Goal: find which of 8 crystals of three elements has an effective electron mass of 0.47 mₑ, within 0.08 mₑ. Candidates are calculated one at a time with RPBE in SIESTA.

Earlier calculations give the following band gap for the candidates:

```
candidate                  band gap (eV)
PbZrO3 (cubic perovskite)            2.3
NaTaO3 (R-3)                         4.6
WSnO5 (Pm)                           0.8
Na3Li3P2 (P3m1)                      1.0
Sc3AlO6 (R3)                         4.3
Ba2I2O (Cmmm)                        2.9
AlGaO3 (R32)                         3.5
Al6InSb7 (R3m)                       0.7
```

Earlier results show that for crystals of three elements the band gap and the effective electron mass mostly rise together: a larger band gap, a larger effective electron mass. The choice follows this rule.

The first calculation, for NaTaO3, gives 2.21 mₑ.

Too high. We move to a smaller band gap and take PbZrO3 (2.3 eV), which gives 0.29 mₑ.

A straight line through the last two results puts the target at a band gap of about 2.5 eV. Of the remaining candidates, Ba2I2O comes nearest (2.9 eV) and gives 0.72 mₑ.

With all three runs done, the search has not reached its target of 0.47 mₑ. The band gap sought should fall between 2.3 eV and 2.9 eV, as the results and the search rule indicate, but the untried candidates all lie outside that range. The closest value, 0.29 mₑ, belongs to PbZrO3.